Finding a crystal with a chosen band gap among crystals of four elements

Which of 10 crystals of four elements has a band gap of 3.4 eV, within 0.1 eV? We calculate the band gap for one candidate at a time. Each run uses PBE in VASP.

For each candidate, the formation energy is already known from previous calculations. The table collects them.

| candidate | structure | formation energy (eV/atom) |
|---|---|---|
| CsFeMoP2 | I-4m2 | -0.410 |
| TiMnCd2O6 | P4/mmm | -1.665 |
| Sr3Li4PbN4 | I-42m | -0.355 |
| KLuSn2O6 | Amm2 | -2.023 |
| LaNi2SnPb | I4mm | -0.365 |
| BaMgCl2F2 | Cm | -2.955 |
| CrCd2NiPt2 | R3m | 0.204 |
| LuGa2InO6 | Cm | -2.149 |
| Sr3Ti2SnO9 | P4/mmm | -2.824 |
| Ag2Au2SeO | Amm2 | 0.033 |

For crystals of four elements, earlier results link two properties. A higher formation energy mostly comes with a smaller band gap. We pick candidates with this in mind.

We start with TiMnCd2O6. The result is 0.0 eV.

This is too low. So we pick a crystal with a lower formation energy: BaMgCl2F2, with -2.955 eV/atom. It gives 5.3 eV.

Draw a straight line through the last two points. It meets the target at a formation energy of about -2.493 eV/atom. We take Sr3Ti2SnO9, with -2.824 eV/atom, which gives 1.8 eV.

Look at the range of formation energy that the search points to. It runs from -2.955 eV/atom to -2.824 eV/atom. This range follows from the results so far and from the rule that guided the search. None of the remaining candidates lies in it. Of all crystals tried in the three runs, Sr3Ti2SnO9 came nearest, at 1.8 eV. So the search ends without finding the wanted crystal.